Question: which of 12 crystals that contain silicon has a band gap of 2.34 eV, within 0.20 eV? The band gap is calculated with HSE06 in PySCF 2.15.1, one candidate at a time. All calculations use structures relaxed earlier with PBE. The mean atomic mass of each candidate is already known:

\begin{tabular}{lrr}
\hline
candidate & structure & mean atomic mass (u) \\
\hline
SiSn & Imm2 & 73 \\
SiSn7 & P-43m & 107 \\
Si7Sn & P-43m & 39 \\
Si2TeS3 & C2 & 47 \\
Si5Sn3 & Pm & 62 \\
SiSn3 & P6\_3mc & 96 \\
SiC & zinc blende & 20 \\
SiGeO4 & Cmmm & 27 \\
TiSiO4 & Cmmm & 23 \\
SiGe & Imm2 & 50 \\
Si6GeSn & R3m & 45 \\
SnSiO4 & F-43m & 35 \\
\hline
\end{tabular}

Since earlier results for crystals that contain silicon mostly pair a higher mean atomic mass with a smaller band gap, the search is guided by the mean atomic mass. SiSn is calculated first and gives 0.22 eV. Since the value is too low, the next candidate has a lower mean atomic mass: Si7Sn, with 39 u. Result: 0.87 eV. The result is below the target. A lower mean atomic mass is needed, so SiC (20 u) comes next and gives 2.39 eV. This matches the target of 2.34 eV, so this crystal is the one sought. The search ends after three runs.